**The pressure of BaTiO3 (cubic perovskite) as a function of biaxial strain in the plane normal to [111]**

At what biaxial strain in the plane normal to [111] does the pressure of BaTiO3 (cubic perovskite) reach -1.33 GPa within 0.20 GPa? Runs with LDA in the unnamed code settle this. Calculations are available only at +0.5, +1, +1.5, +2 and +2.5 %, so the answer must be chosen from these settings.

A first calculation at +1 % yields -2.69 GPa. It is known that stretching a crystal lowers the pressure in it. The present value is too low, so the search moves to +0.5 % and obtains -1.37 GPa. The target of -1.33 GPa is thereby reached within the tolerance, after two runs in total.